At which pressure does the density of Mg2PtPb (P6_3/mmc) reach 9.16 g/cm³? We allow a tolerance of 0.01 g/cm³ and find the answer with PET-OMat-S calculations in UPET 0.3.1. To answer this, we work with a short list of settings: 0, 0.5, 1 and 2 GPa. No other settings can be used for the runs.

As a starting point we choose 0 GPa, and the calculation gives 8.91 g/cm³. Let us use what we know from physics. The current value is too low, and pressure raises the density. That points us toward 1 GPa, and the calculation gives 9.03 g/cm³.

A linear estimate from the last two runs puts the target at about 2.08 GPa. The nearest setting we can use is 2 GPa, which gives 9.15 g/cm³. This is close enough to the target of 9.16 g/cm³, so the search ends after three runs.